The question addressed was which of 12 crystals of space group P-62m attains a net spin moment per atom of 1.17 μB, within 0.05 μB. The net spin moment per atom was calculated successively for single candidates, using PBEsol with Quantum ESPRESSO.

The mean nearest-neighbour distance of each candidate is known from earlier calculations and is listed below.

| candidate | mean nearest-neighbour distance (Å) |
|---|---|
| Mn2NiAuSb2 | 2.6334 |
| TiCoGe | 2.4372 |
| Mn2NiPdSb2 | 2.5997 |
| FeRhGe | 2.4594 |
| La3TiO6 | 2.1195 |
| TaMnSi | 2.4322 |
| MnPdSi | 2.3987 |
| Fe2P | 2.2281 |
| MnRhGe | 2.5020 |
| Mn2NiPtSb2 | 2.5996 |
| V3P2Se3 | 2.4251 |
| ScV3As5 | 2.3787 |

The selection is guided by earlier results for crystals of space group P-62m, in which a larger mean nearest-neighbour distance mostly went with a larger net spin moment per atom.

1. V3P2Se3 was calculated first, yielding a net spin moment per atom of 0.27 μB.
2. The value falls short of the target. Accordingly, Mn2NiPdSb2, whose mean nearest-neighbour distance is larger at 2.5997 Å, was calculated next and yielded 1.19 μB.

This crystal is therefore the one that was sought, and the search is ended.